## Targeting a specified bulk modulus in ScN (rock salt) through control of share of Sc replaced by Y

The aim is to find the share of Sc replaced by Y at which the bulk modulus of ScN (rock salt) reaches 173.90 GPa, within 2.00 GPa. This is determined by a series of r2SCAN+rVV10 calculations in VASP 6.6.1. Calculations are available only at the following settings: 0, 25, 50, 75 and 100 %.

Starting at 50 %, one obtains 189.04 GPa. As the result exceeds the target and its dependence on the setting is not yet known, a second point is taken at 100 %, which gives 172.93 GPa. This agrees with the target of 173.90 GPa within the tolerance, and the search ends after two runs.